Target: an effective electron mass of 0.130 mₑ for Ga4As3P (P3m1), within 0.006 mₑ. The pressure is varied, and each run is calculated with PBE in ABINIT. Calculations are available only at 0, 1.5, 3, 4.5 and 6 GPa.

The run at 0 GPa comes first and gives 0.035 mₑ. With the value of the first run too low at the extreme setting, the search can proceed in one direction only. It continues with 3 GPa, giving 0.084 mₑ. A straight line through the two latest results meets the target near 5.8 GPa, so 6 GPa is run next. It gives 0.155 mₑ. The last two runs, joined by a straight line, point to about 4.9 GPa. The nearest setting, 4.5 GPa, gives 0.133 mₑ. The result is within tolerance, which ends the search after four runs.

The runs described above are collected below in the order performed.

```
pressure (GPa)  electron mass (mₑ)
0                            0.035
3                            0.084
6                            0.155
4.5                          0.133
```